Among 8 crystals of space group C222, we calculate the mean nearest-neighbour distance of one candidate at a time with PBE in GPAW 26.7.0, looking for one within 0.04 Å of 2.94 Å. The mean atomic mass of every candidate is already known:

\begin{tabular}{lr}
\hline
candidate & mean atomic mass (u) \\
\hline
ZrTi3O8 & 30 \\
Nb2WGe6 & 89 \\
AuHgSn8 & 135 \\
V2WGe6 & 80 \\
Si2GeO6 & 25 \\
Ta2WGe6 & 109 \\
In2SbAs & 107 \\
Al3As2P & 44 \\
\hline
\end{tabular}

Previous results give us a rule of thumb for crystals of space group C222. When their mean atomic mass is higher, their mean nearest-neighbour distance is mostly larger too, and this guides the choice. The first candidate is ZrTi3O8, with a mean nearest-neighbour distance of 1.96 Å. The result is below the target, so we turn to a crystal with a higher mean atomic mass, namely Ta2WGe6 (109 u), which gives 2.66 Å. The value lies below the target. A crystal with a higher mean atomic mass should help, so AuHgSn8 (135 u) is next, giving 2.93 Å. That matches the target of 2.94 Å, so this crystal is the one the search was after.